Finding the biaxial strain in the (10-10) plane that gives In2S3 (R-3c) a chosen density

Target: a density of 4.67 g/cm³ ± 0.01 g/cm³ for In2S3 (R-3c). Setting varied: biaxial strain in the (10-10) plane. Method: PBE, run in Quantum ESPRESSO. Only the settings -1, 0, +1 and +2 % are available for runs.

At 0 % the first run gives 4.72 g/cm³.

+2 % is chosen next, because the value is too high and stretching a crystal usually lowers its density. It gives 4.62 g/cm³.

A straight line through the last two runs reaches the target at about +1.0 %. The nearest available setting is +1 %, which gives 4.67 g/cm³.

That is within the tolerance. The search stops here, after three runs.